## Search for a target band gap among crystals that contain gallium

The band gap of 12 crystals that contain gallium is calculated one candidate after another with LDA in CP2K, until one is within 0.05 eV of 0.51 eV. All structures used here had previously been relaxed with r2SCAN. The table lists the mean atomic mass of the candidates, which is already available.

| candidate | structure | mean atomic mass (u) |
|---|---|---|
| AlGa2InAs4 | Cm | 72.62 |
| YScGa2N4 | Cmmm | 41.17 |
| ScGa2In3N6 | C2/m | 51.08 |
| AlGa2In2Sb5 | I-4m2 | 100.49 |
| Al2GaIn5Sb2P6 | Pm | 70.45 |
| Ga7As5P2 | R3m | 66.04 |
| Sc3Al3Ga2P8 | Cmm2 | 37.69 |
| Zn2GaIn3O8 | R-3m | 48.07 |
| GaCu2Ag | P4/mmm | 76.17 |
| Sc3Ga3In2N8 | Pm | 42.86 |
| AlGaIn2P4 | Cm | 56.28 |
| Ga2GeTe4 | I-4m2 | 103.21 |

Earlier results for crystals that contain gallium show that those with a higher mean atomic mass mostly have a smaller band gap. This was used to guide the choice. Starting with AlGa2In2Sb5, the calculated band gap is 0.00 eV. Since the value is too low, the next candidate should have a lower mean atomic mass. GaCu2Ag (76.17 u) is chosen and gives 0.00 eV. The value is under the target. Next is AlGaIn2P4, whose mean atomic mass is lower, at 56.28 u. The result is 0.99 eV. From the last two results, a linear estimate gives roughly 65.92 u for the mean atomic mass. The candidate left that comes nearest is Ga7As5P2 (66.04 u). It gives 0.52 eV. This is the crystal being searched for, and the search ends after four runs.